Matching a wanted volume per atom within crystals that contain tin

We search 10 crystals that contain tin for a volume per atom of 20.78 Å³, within 0.70 Å³. Each candidate is calculated in turn with PBE in VASP 6.6.1. The known mean atomic mass of the candidates is as follows.

| candidate | mean atomic mass (u) |
|---|---|
| GeSnTe2 (Cm) | 111.6 |
| SnSb2Te4 (I-4m2) | 124.7 |
| ZnCu2SnO4 (P-3m1) | 46.9 |
| Sn15C (Amm2) | 112.0 |
| Ge3Sn4Pb3 (Imm2) | 131.4 |
| NbV4GaSn2 (I4/mcm) | 75.5 |
| GeSn2Te3 (P-3m1) | 115.5 |
| Si3GeSn4 (Pm) | 79.0 |
| TiRuSn (P6_3/mmc) | 89.2 |
| Cu2SnTe3 (Cc) | 104.8 |

In earlier results for crystals that contain tin, the mean atomic mass and the volume per atom mostly rise together. A higher mean atomic mass thus points to a larger volume per atom. This guides the choice. Cu2SnTe3 is calculated first. It gives 29.64 Å³. This lies above the target. We therefore try Si3GeSn4, whose mean atomic mass is lower, at 79.0 u. Its result is 28.36 Å³. The result is too high. We turn to a lower mean atomic mass and choose ZnCu2SnO4 (46.9 u). It yields 13.72 Å³. This is too low. So a crystal with a higher mean atomic mass is next: NbV4GaSn2, with a mean atomic mass of 75.5 u. It gives 16.43 Å³. The target was 20.78 Å³. By the data and the search rule, the wanted mean atomic mass lies between 75.5 u and 79.0 u. None of the remaining candidates lies in this range. The closest was NbV4GaSn2, at 16.43 Å³. So the search found no crystal.